## Screening crystals that contain carbon for a chosen density

One at a time, 10 crystals that contain carbon are calculated with PBE in VASP until one has a density of 2.4 g/cm³, within 0.2 g/cm³. The candidates and their known mean atomic mass are as follows:

```
candidate  structure  mean atomic mass (u)
Be3C          I4/mmm                  9.76
AlGaC4N4        Cmmm                 20.08
CaBC        P6_3/mmc                 20.97
LiSi2C2           Cm                 17.43
In3C2          P-3m1                 73.70
Al3C2         P6_3/m                 20.99
Ti2NbC3       I4/mmm                 37.45
AlC        rock salt                 19.50
TaC3          P6/mmm                 54.25
W2MoC4          Cmmm                 73.10
```

In earlier results for crystals that contain carbon, mean atomic mass and density mostly rise together, a higher mean atomic mass coming with a higher density. The next candidate is chosen accordingly. Calculated first, AlC gives 3.3 g/cm³. This is above the target. A candidate with a lower mean atomic mass should help, and Be3C has one, at 9.76 u. Its result is 2.3 g/cm³. This crystal is the one looked for, found after two runs.